## Adjusting the density of BaZnF4 (R-3m) by varying the pressure

In this example we ask at which pressure the density of BaZnF4 (R-3m) reaches 6.11 g/cm³, within 0.06 g/cm³. We answer the question with calculations using PET-OMat-S in UPET. The calculations can be carried out only at the following settings: 0, 5, 10 and 15 GPa.

We begin at 0 GPa and obtain 4.90 g/cm³. The current value is too low. From physics we expect the following: pressure raises the density. Following this, we continue with 10 GPa and obtain 5.50 g/cm³. The last step went in the right direction but not far enough, so we go further, to 15 GPa. This gives 6.09 g/cm³. This is within the tolerance of the target, so the search ends here after three runs.